Crystals that contain zinc screened for a given band gap

The question was which of 13 crystals that contain zinc would give a band gap of 2.37 eV, with a tolerance of 0.07 eV. Candidates were calculated one after the other with GLLB-SC in GPAW 26.7.0. The crystal structures had been relaxed beforehand with r2SCAN.

The mean atomic mass of each candidate was already known and is listed below.

```
candidate       structure  mean atomic mass (u)
ZnAl2SnN4              Pm                  36.8
Mg2ZnCdHg2Te6      Pmn2_1                 116.1
Zn2Cd2TeSe3            Cm                  90.0
ZnCd3Te4            P-43m                 114.1
ZnCd5S6                Cm                  68.3
Mg3ZnCd4Te5Se3         Pm                  91.4
CaZn2P2             P-3m1                  46.6
Zn2BeCdTe2Se2        Cmm2                  83.2
MgZn2Se3             P3m1                  65.3
Zn3HgTe2Se2            Cm                 101.2
Mg3Zn4HgS8            R3m                  49.5
ZnGeN2               R-3m                  41.5
ZnCdTe2            Pmn2_1                 108.2
```

We used a trend seen in earlier results for crystals that contain zinc: a higher mean atomic mass mostly went with a smaller band gap.

ZnCdTe2 was taken first, and its band gap came out at 1.50 eV. The value fell short of the target, so the search turned to a crystal with a lower mean atomic mass, ZnCd5S6 at 68.3 u. The result was 2.40 eV. With this result close enough to 2.37 eV, the search among the crystals was complete.